The aim here is to find the strain along [001] under uniaxial stress at which the Drude plasma energy of TiN (rock salt) comes to 7.83 eV, within 0.01 eV. Each step is a PBEsol calculation run in Quantum ESPRESSO. Since calculations could be done at 0, +1.2, +2.4 and +3.6 % only, the question must be answered among these values.

Starting at 0 %, we find 7.92 eV. Starting from the end of the range gave a value that was too high. That leaves settings on one side only. With +1.2 % the result is 7.88 eV.

The linear estimate from the last two runs is about +2.7 %. The nearest setting we can use is +2.4 %, giving 7.83 eV. We have thus reached 7.83 eV within the tolerance, and the search finishes here.